The aim is to find the pressure at which MgGe2SnN4 (Cm) has a volume per atom of 11.98 Å³, to within 0.10 Å³. Calculations were carried out with r2SCAN in VASP. The setting may take the values 0, 5, 10 and 20 GPa and no others.

The value obtained at 10 GPa, the starting point, is 12.43 Å³.

So far the value is too high. It is known that pressure lowers the volume per atom. The search therefore continues with 20 GPa, and the result is 11.72 Å³.

Between the adjacent settings 10 GPa and 20 GPa, the results bracket the target of 11.98 Å³, yet both lie outside the tolerance. The best available choice is therefore 20 GPa, which gives 11.72 Å³. By linear interpolation, the target corresponds to about 16.3 GPa.